In this section, 11 crystals that contain zinc were searched for one with a band gap of 2.126 eV to within 0.090 eV. The runs were made one after another with optB86b-vdW in VASP 6.6.1. Relaxation of the crystal structures had been carried out earlier, with r2SCAN. The values of the mean atomic mass, known in advance for each candidate, are collected below.

```
candidate	structure	mean atomic mass (u)
ZnCdTe2	P3m1	108.2
Na2ZnBr4	Pnma	61.6
Zn2SeS	P4/nmm	60.4
ZnSnSb2	I-42d	106.9
Sr2ZnPt	R3m	108.9
ZnSn2Te3	P-3m1	114.3
Zn5TeS4	I-4m2	58.3
BaZn2P2	I4/mmm	66.0
Zn4CdSe2S3	R3m	62.8
Zn2CdHgTe4	Cm	119.3
ZnS	wurtzite	48.7
```

The selection was guided by earlier results for crystals that contain zinc, in which the band gap was mostly smaller where the mean atomic mass was higher.

Starting with ZnCdTe2, the calculation gave 0.639 eV. This was too low, so a crystal with a lower mean atomic mass was taken next: BaZn2P2, whose mean atomic mass was 66.0 u. It gave 0.000 eV. The calculation for BaZn2P2 went against the rule of thumb and led away from the target. Evidently more than the mean atomic mass mattered. The search went on. As the value was below the target, ZnS was calculated next, having a lower mean atomic mass, 48.7 u. It gave 2.150 eV. It was thus the crystal that had been looked for, with a result matching the target of 2.126 eV.